Matching a target band gap within crystals that contain indium

Which of 10 crystals that contain indium has a band gap of 1.5 eV, within 0.1 eV? You calculate the band gap for one candidate at a time with PBE in GPAW. The crystal structures were relaxed with PBEsol before these calculations.

The mean atomic mass is known for all candidates and appears in the following table.

```
candidate	structure	mean atomic mass (u)
AlGaIn2Se6	P1	80.0
Cs2LiInI6	P4/mmm	114.9
YScIn2N4	Pmm2	52.4
GaIn2FeS6	P-6m2	54.8
YV2InO8	I-4	36.1
Ga3InSbAs3	Cm	83.8
In2Fe3	R-3m	79.4
Al2In3As2P3	Cm	64.1
AlGaIn6N8	P3m1	56.1
CaIn2	P6_3/mmc	89.9
```

For crystals that contain indium, previous calculations show that mean atomic mass and band gap mostly move in opposite directions. A higher mean atomic mass thus points to a smaller band gap, and we choose accordingly.

The first candidate is Al2In3As2P3, and its band gap comes out as 1.0 eV. Too low, so you choose YScIn2N4, whose mean atomic mass is lower at 52.4 u. The calculation gives 1.5 eV. That matches the target of 1.5 eV, and the search ends after two runs.